## Finding the biaxial strain in the (001) plane at which Cs2SnI3Br3 (Fmm2) reaches a target density

At which biaxial strain in the (001) plane does the density of Cs2SnI3Br3 (Fmm2) reach 4.13 g/cm³, within 0.01 g/cm³? Calculations with PBE in CP2K answer this. Runs can only be done at 0, +0.75, +1.5 and +2.25 %. Nothing in between is available.

The first run, at +0.75 %, gives 4.10 g/cm³.

So far the result is too low. It is known that stretching a crystal usually lowers its density. This points to 0 % as the next setting, and it gives 4.13 g/cm³. The target of 4.13 g/cm³ is met within the tolerance, and the search finishes after two runs.